The question is which of 14 crystals that contain antimony has an effective hole mass of 0.39 mₑ, within 0.07 mₑ. The effective hole mass is calculated with PBEsol in ABINIT 10.8.3, one candidate at a time.

Earlier calculations give the following band gaps for the candidates:

| candidate | structure | band gap (eV) |
|---|---|---|
| Al3Ga3SbAs3P2 | Cm | 1.022 |
| Al2Ga2SbAsP2 | Cm | 0.508 |
| Al3GaSb2As2 | Pm | 0.406 |
| Hf4CoIr3Sb4 | P-43m | 1.204 |
| Al3GaSbAs2P | Pm | 0.573 |
| Mg3SbH3 | Pm-3m | 1.351 |
| Al6SbAs4P | P3m1 | 0.509 |
| Al3Ga3Sb2As3P | Cm | 0.805 |
| Li2VSbO6 | R-3 | 1.726 |
| Li2SbPO6 | R-3 | 2.296 |
| Al4SbAs3 | I-42m | 1.029 |
| InAlSb2 | P-4m2 | 0.479 |
| Al3InSb2As2 | P-4m2 | 0.829 |
| Ca4SbPO | I4mm | 1.078 |

Earlier results for crystals that contain antimony show that those with a larger band gap mostly have a larger effective hole mass. That is a useful guide when choosing the next candidate. I started with Li2VSbO6, which gives 1.86 mₑ. We are above the target, so I chose Al3GaSbAs2P, which has a smaller band gap (0.573 eV). The calculation gives 0.17 mₑ. A straight line through the last two results puts the target at a band gap of about 0.723 eV. Of the remaining candidates, Al3Ga3Sb2As3P comes nearest (0.805 eV), and it gives 0.16 mₑ. So Al3Ga3Sb2As3P didn't follow the trend. Its result is further off, and the band gap is evidently not all that counts. To bring the value up, the next candidate needs a larger band gap. That is Al3Ga3SbAs3P2, with 1.022 eV, which gives 0.20 mₑ. To bring the value up, the next candidate needs a larger band gap. That is Ca4SbPO, with 1.078 eV, which gives 0.33 mₑ. So this crystal is the one, found after five runs.